Search for a wanted shear modulus among crystals that contain scandium

This memo describes a search among 10 crystals that contain scandium for a crystal whose shear modulus is 63.81 GPa, within 3.00 GPa. Each candidate is calculated in turn with PET-OMAD-S in UPET. The table below lists the mean nearest-neighbour distance of every candidate, taken from earlier calculations.

\begin{tabular}{lrr}
\hline
candidate & structure & mean nearest-neighbour distance (Å) \\
\hline
Sc4AlInSb6 & Cm & 2.765 \\
ScAl6GaN8 & P1 & 1.904 \\
Y2Sc3N5 & C2/m & 2.243 \\
Y2Sc2GaN5 & C2/m & 2.192 \\
YSc2InN4 & Cmme & 2.256 \\
Sc5AlN6 & P-6m2 & 2.100 \\
Y2ScAl8InN12 & Cm & 1.938 \\
ScNiSb & half-Heusler & 2.614 \\
Sc4Zn4Cd2PdPt & Cm & 2.698 \\
ScZnInC2 & P-4m2 & 2.244 \\
\hline
\end{tabular}

Among crystals that contain scandium, a larger mean nearest-neighbour distance has mostly gone together with a lower shear modulus in earlier results, and the search uses this to choose the next candidate.

1. We start with Y2Sc3N5, which gives 137.47 GPa.
2. Since the value is too high, the next choice is Sc4AlInSb6, with a larger mean nearest-neighbour distance of 2.765 Å. The result is 5.99 GPa.
3. A linear estimate from the last two results places the target near a mean nearest-neighbour distance of 2.535 Å. The closest remaining candidate is ScNiSb (2.614 Å), which gives 62.88 GPa.

This is the crystal the search was looking for.